The question addressed here is which biaxial strain in its plane gives AlGe2SbS5 (single layer) a film height of 12.603 Å, to within 0.030 Å. Runs are carried out with SevenNet-l3i5 in SevenNet. Runs may be carried out at -1.6, -0.8, 0, +0.8 and +1.6 %, and at no other settings.

Run one is made at 0 % and gives 12.826 Å. Too high so far. A second run, needed to establish the direction, is made at -1.6 % and returns 13.243 Å. The last two points, joined by a straight line, meet the target at around +0.86 %. Taking the nearest available setting, +0.8 %, the result is 12.695 Å. The change was in the right direction but too small. A run further along, at +1.6 %, gives 12.583 Å. With this the target of 12.603 Å is met to within tolerance, and no further runs are needed. Interpolation between the results puts the setting for exactly 12.603 Å at approximately +1.457 %.

All runs discussed in this section are collected in the table below, in chronological order.

```json
[
  {"strain (%)": 0, "height (Å)": 12.826},
  {"strain (%)": -1.6, "height (Å)": 13.243},
  {"strain (%)": 0.8, "height (Å)": 12.695},
  {"strain (%)": 1.6, "height (Å)": 12.583}
]
```